**Finding the biaxial strain in the (0001) plane at which ErSi2 (P6/mmm) reaches a target volume per atom**

To determine at which biaxial strain in the (0001) plane the volume per atom of ErSi2 (P6/mmm) comes to 17.239 Å³ (within 0.030 Å³), we performed a series of PBEsol calculations with VASP 6.6.1. Runs can be carried out only at -3, -2, -1 and 0 %, with no intermediate settings.

The search starts at 0 % with a result of 17.787 Å³. So far the value is too high. It is known that stretching a crystal usually gives it more volume, and the search therefore continues with −2 %, for which we obtain 17.488 Å³.

A straight line through the last two runs reaches the target at about −3.7 %. The nearest available setting is −3 %, which gives 17.246 Å³. This agrees with the target of 17.239 Å³ within the tolerance, and the search therefore ends here.